## Which biaxial strain in the (001) plane gives Al2Ga2As3P (P-4m2) the wanted band gap

optB88-vdW calculations in VASP are used to find the biaxial strain in the (001) plane that gives Al2Ga2As3P (P-4m2) a band gap of 1.23 eV. A result within 0.01 eV counts as a match. The geometries used here come from an earlier relaxation with r2SCAN. No setting other than -1, -0.5, 0, +0.5 and +1 % is open for a run.

The search starts at 0 %. The result there is 1.18 eV. This falls short of the target. To learn which way the value moves, the next run is at +0.5 %. The result is 1.16 eV.

A straight line through the last two runs reaches the target at about -1.25 %. The nearest available setting is -1 %. It gives 1.23 eV. The result meets the target within the tolerance. No further runs are needed.